**Which of the crystals that contain iron has the density I am after**

Using PBEsol in GPAW, I compute the density of one candidate after another among 10 crystals that contain iron until one is at 10.55 g/cm³ to within 0.20 g/cm³. For each candidate I already have the mean atomic mass:

```
candidate   structure  mean atomic mass (u)
FeCo4            C2/m                 58.32
AlFe3Si         Pm-3m                 44.52
TaNbFe6        P4/mmm                 76.12
MnIn2FeCu4       R-3m                 74.33
Fe2S3            R-3c                 41.57
CeFePO         P4/nmm                 60.73
LaFePO         P4/nmm                 60.43
FeRuBi2O6          R3                 67.09
VFe              Cmmm                 53.39
FeBO3            R-3c                 22.93
```

From what I have seen before for crystals that contain iron, the mean atomic mass and the density tend to rise together. I pick candidates on that basis. Starting with FeBO3, I get a density of 4.29 g/cm³. That falls short, so I went to a higher mean atomic mass with MnIn2FeCu4 (74.33 u): 8.84 g/cm³. That is too low, so next is a crystal with a higher mean atomic mass: TaNbFe6, at 76.12 u. It gives 10.51 g/cm³. This is within tolerance, so the search ends here after three runs.